### Finding the biaxial strain in the (001) plane that gives Si2GeN4 (Pm) a chosen minimum direct gap

I want to find the biaxial strain in the (001) plane at which Si2GeN4 (Pm) has a minimum direct gap of 3.59 eV, within 0.01 eV. For this I use PBE in Quantum ESPRESSO. The runs I have available cover -0.8, 0, +0.8 and +1.6 % and nothing in between.

My first calculation is at 0 %. It gives 3.66 eV. So far the result is too high, but one point alone does not show the direction. At +0.8 % I obtain 3.59 eV. That meets the target 3.59 eV within the tolerance, and I stop.